This section describes a search: at which share of Te replaced by Se does the longitudinal speed of sound of ZnCd3Te3S (Amm2) come to 3.83 km/s, within 0.02 km/s? The calculations were done with PBEsol, using GPAW. The choice is limited to 0, 33.3, 66.7 and 100 %. Runs at other settings are not possible.

We start at 66.7 % and obtain 3.63 km/s. This is too low, and one run does not tell us which way to go, so a second run is made at 100 %. It gives 3.84 km/s. With this result inside the tolerance, the search is complete. It took two runs in total. An interpolation between the runs suggests that exactly 3.83 km/s lies at about 98.4 %.